We want the minimum direct gap of HgI (I4/mmm) to be 1.579 eV, within 0.010 eV, and vary the pressure to get there. The calculations use vdW-DF-cx in VASP. The crystal structures were relaxed beforehand with r2SCAN+D3(BJ), a different method from the one used for these values. Possible runs are restricted to the settings 0, 1, 2 and 3 GPa.

The first run, at 0 GPa, gives 1.835 eV.

First run: extreme setting, value too high. Only the settings on one side remain, so 1 GPa comes next. Result: 1.718 eV.

Drawing a straight line through the last two points puts the target near 2.2 GPa. We run at 2 GPa, the closest setting, and get 1.639 eV.

A straight line through the last two runs reaches the target at about 2.8 GPa. The nearest available setting is 3 GPa, which gives 1.581 eV.

This is within the tolerance, so the search stops here.